The question is which pressure brings the mean nearest-neighbour distance of I (I4/mmm) to 3.14 Å within 0.01 Å. It is answered by runs with r2SCAN+D3(BJ) in GPAW. Runs are possible only at 0, 2, 4 and 6 GPa.

At 0 GPa, the first calculation gives 3.22 Å.

So far the value is too high. It is known that pressure usually brings the atoms closer together. This points to 4 GPa as the next setting. The result is 3.14 Å.

This is within the tolerance of the target. The search ends with two runs in total.